To find the strain along [100] under uniaxial stress for which the uniaxial stress of RuO4 (C2/c) is 0.46 GPa (within 0.05 GPa), I ran a series of r2SCAN+D3(BJ) calculations in VASP 6.6.1. Only -1.5, -0.75, +0.75 and +1.5 % can be used as settings.

At -0.75 %, the first calculation yields -0.22 GPa. The value so far is too low. Since more stretching needs more tensile stress, I moved to +0.75 %, which gave 0.20 GPa. A linear estimate from the last two points gives about +1.68 %, so I chose the nearest available setting, +1.5 %. This yields 0.44 GPa. That is close enough to the target of 0.46 GPa, and no further runs were needed.